Which biaxial strain in the (001) plane gives AlGaIn2O6 (Cm) a density of 5.52 g/cm³ within 0.02 g/cm³? Runs with MACE-MPA-0 in MACE 0.3.16 answer this. Runs are possible only at 0, +1.5, +3 and +4.5 %.

At 0 % the value is 5.84 g/cm³. The result is too high, and stretching a crystal usually lowers its density. The search therefore continues with +3 %, giving 5.63 g/cm³. The last two runs, joined by a straight line, put the target near +4.6 %. At +4.5 %, the closest setting available: 5.53 g/cm³. That matches 5.52 g/cm³ within tolerance, and the search stops here, after three runs.